## Search over share of Ru replaced by Fe for a wanted lattice parameter a of RuSi (P2_13)

The question was at which share of Ru replaced by Fe the lattice parameter a of RuSi (P2_13) reaches 4.734 Å, within 0.003 Å. It was answered by calculations with PET-OMat-S in UPET 0.3.1. Runs can only be carried out at the following settings: 0, 6.25, 12.5 and 25 %.

The first run, at 25 %, gave 4.673 Å.

Since the first run already used an extreme setting and its value came out too low, the search could only continue in one direction. The next run was made at 6.25 %, which gave 4.718 Å.

The step brought the value closer, but not close enough, so 0 % was tried next, further in the same direction. It gave 4.734 Å.

This agrees with the target of 4.734 Å within the tolerance. In total, three runs were made.